This search looks among 12 crystals of space group R3m for a lattice parameter a of 3.2272 Å within 0.0300 Å. Each candidate is calculated in turn with PBEsol+D3 in GPAW 26.7.0. For all candidates the mean atomic mass is known in advance, as the table shows.

```
candidate  mean atomic mass (u)
GaBP2                      35.6
LiGaS2                     35.2
AlBAsN                     31.7
InSe                       96.9
Ga2TeSe                    86.5
Ga2AsP                     61.3
Ga2PBr                     62.6
In2SeS                     85.2
GaTlTeSe                  120.2
AlGaSbAs                   73.3
Al2SeS                     41.2
Hg2AsI                    150.8
```

In earlier results for crystals of space group R3m, mean atomic mass and lattice parameter a mostly rise together: a higher mean atomic mass goes with a larger lattice parameter a. This guides the choice.

For the first candidate, GaTlTeSe, the lattice parameter a comes out at 4.0615 Å.

Since the result is too high, AlBAsN is chosen next for its lower mean atomic mass of 31.7 u, and it gives 3.2384 Å.

That matches 3.2272 Å closely enough, so the search stops after two runs.